# Which strain along [100] under uniaxial stress puts the transverse strain of Nb2Mo5 (Fmmm) where we want it

The question is at which strain along [100] under uniaxial stress the transverse strain of Nb2Mo5 (Fmmm) reaches -0.56 %, within 0.08 %. I answered it with CHGNet 0.3.0 calculations in the chgnet package. You can't pick an arbitrary value here. Runs are possible only at -2, -1, +1 and +2 %.

Starting at -1 %, the run gives 0.43 %.

The value so far is too high. Since a crystal that is stretched in one direction usually shrinks across it, the next setting to try is +2 %, and that gives -0.80 %.

Fitting a straight line to the last two runs suggests +1.4 %. The closest setting on offer is +1 %, and the result is -0.41 %.

Between +1 % and +2 % the result passes through -0.56 %, yet both land outside the tolerance. There is no setting in between to try. Of the two, +1 % comes closer, giving -0.41 %. Interpolating linearly, the target would be reached at roughly +1.4 %.